Which of 14 crystals of space group Pm-3m that contain fluorine has a shear modulus of 16.2 GPa, within 1.0 GPa? We calculate the shear modulus for one candidate at a time, using PBEsol in VASP 6.6.1. We start from values found in earlier calculations. The following table gives the mean nearest-neighbour distance for each candidate.

```
candidate,mean nearest-neighbour distance (Å)
Cd3PbF8,2.3714
SnPb3F8,2.5253
K4HF3,2.6784
Na4I3F,3.0909
Rb4IF3,3.1906
K4IF3,3.0408
Sr3CaF8,2.4213
Li3AgF4,2.2446
Rb4BrF3,3.0539
Na4H3F,2.3688
RbNa3F4,2.5162
NaLi3F4,2.1105
CsRb3F4,2.8571
Ba3PbF8,2.5987
```

A trend from earlier results guides the choice. Among crystals of space group Pm-3m that contain fluorine, those whose mean nearest-neighbour distance is larger mostly have a shear modulus that is lower. Our first calculation is for Cd3PbF8. The shear modulus is 26.7 GPa. The value is above the target. We therefore choose K4HF3, which has a larger mean nearest-neighbour distance of 2.6784 Å, and obtain 16.4 GPa. The result lies within the tolerance, so we have found the crystal we wanted after two runs.